Calculations with optB88-vdW in SIESTA 5.4.2 are used to identify the share of W replaced by Ta that brings the formation energy of HfW3O8 (C2/m) to -2.486 eV/atom, within 0.030 eV/atom. The set of permitted settings comprises 0, 33.3, 66.7 and 100 % and nothing beyond these.

The first run, at 100 %, gives -3.114 eV/atom.

A result below the target at the outermost setting leaves only one direction open for the search. The calculation proceeds to 33.3 %, which gives -2.697 eV/atom.

The last step went in the right direction but not far enough. The next run is therefore made at 0 %, further along, and gives -2.490 eV/atom.

The value falls within the accepted tolerance, which brings the search to an end after three runs.